The question is which biaxial strain in the (001) plane brings the in-plane stress of HfNb2Pb3O9 (Cmmm) to 6.73 GPa, within 0.80 GPa. Calculations with SevenNet-0 in SevenNet answer it. The set of possible settings is limited to -2.4, -1.2, +1.2 and +2.4 %.

Run one is at -1.2 %. It gives -4.10 GPa.

The value so far is too low. It is known that more stretching needs more tensile stress. This points to +1.2 %. The run there gave 3.57 GPa.

A straight line through the last two runs reaches the target near +2.2 %. The nearest available setting is +2.4 %. It gives 6.75 GPa.

This matches the target within the tolerance. The search ends here.